There are 12 crystals that contain platinum to choose from, and the one wanted has a band gap of 0.67 eV, to within 0.04 eV. Its band gap is found by calculations with LDA in Quantum ESPRESSO, done for one candidate after another. A separate method, r2SCAN+D3(BJ), was used to relax the crystal structures before these calculations were made. The table below lists the known mean atomic mass for each of the candidates.

```
candidate,structure,mean atomic mass (u)
PtO2,CdI2 type,75.7
ZrPtAs2Cl2,P2/m,84.5
PtSe2,CdI2 type,117.7
PtS2,CdI2 type,86.4
Pt2Se3S,Pm,109.9
ZrPtSe2S2,Pm,84.7
PtWTe4,P2_1/m,148.2
HfPtS4,P2/m,83.6
Pt2SnSe3S3,P3m1,93.6
ZrPt2S6,P-31m,74.9
Pt5TeSe8S,P3m1,117.8
Zr2PtS6,P-31m,63.3
```

For crystals that contain platinum, previous calculations suggest that a higher mean atomic mass usually goes together with a smaller value of the band gap. The search made use of this trend.

ZrPtSe2S2 is calculated first, with a result of 0.40 eV. Since the result is below the target, a crystal with a lower mean atomic mass is chosen next. This is ZrPt2S6, whose mean atomic mass is 74.9 u, and it gives 0.86 eV. The last two results give a straight line. The target lies at a mean atomic mass of about 78.9 u. Of the candidates left, PtO2 is closest (75.7 u). It gives 1.22 eV. Here the rule of thumb fails, because the result for PtO2 moved away from the target. The mean atomic mass alone does not decide the outcome, so the search continues. Since the result is above the target, a crystal with a higher mean atomic mass is chosen next. This is ZrPtAs2Cl2, whose mean atomic mass is 84.5 u, and it gives 0.00 eV. A linear estimate points to a mean atomic mass of about 79.7 u. Among the remaining crystals, HfPtS4 is closest (83.6 u). For it, 0.66 eV is found. This result is close enough to the target of 0.67 eV, so the search ends with this crystal after five runs.